# A target minimum direct gap among crystals that contain silicon

The search looks among 13 crystals that contain silicon for one with a minimum direct gap of 5.5 eV, within 0.3 eV. Each candidate is calculated in turn with HSE06@PBE in GPAW 26.7.0. The crystal structures had been relaxed with PBE before these calculations. The mean atomic mass of each candidate is already known. It is listed below.

```
candidate,structure,mean atomic mass (u)
Cd2SiO4,I4/mmm,45.27
SiGeO4,P6_3,27.45
SiSnC2,P-4m2,42.70
MgSiO3,Pnma,20.08
HfSiSn2O8,C2,47.67
SiGe,R3m,50.36
Si3GeO8,Cmmm,23.74
CaSiO3,R-3c,23.23
Si3SnO8,P2/m,27.58
SiO2,I-4,20.03
Ca3SiO,Imma,32.86
HfSiO4,F-43m,45.10
Al2SiO5,Cmcm,20.26
```

Earlier results for crystals that contain silicon suggest a rule. A higher mean atomic mass mostly comes with a smaller minimum direct gap. Candidates were chosen with this in mind.

1. Ca3SiO is calculated first. Its minimum direct gap comes out as 0.8 eV.
2. The value is too low. The search moves to a lower mean atomic mass. SiO2, with 20.03 u, gives 7.4 eV.
3. From the last two results, a linear estimate gives a mean atomic mass of about 23.72 u. The next candidate is Si3GeO8, with 23.74 u. It gives 5.6 eV.

This is the crystal that was looked for. No further crystals were checked.